Calculations with PBEsol in GPAW are used to find the biaxial strain in the (10-10) plane at which the minimum direct gap of ScInS2 (P6_3/mmc) comes to 1.11 eV, within 0.01 eV. The available runs cover -1, -0.5, 0, +0.5 and +1 % and nothing in between.

A first run at 0 % returns 1.18 eV. To see which way the value moves after a first result that is too high, we add a run at +0.5 % and obtain 1.22 eV. A linear estimate based on the last two runs lands at about −0.87 %, so the next run uses −1 %, the nearest available setting. It gives 1.03 eV. A straight line through the last two runs reaches the target at about −0.37 %. The nearest available setting is −0.5 %, which gives 1.11 eV. This result falls inside the tolerance, and the search stops here.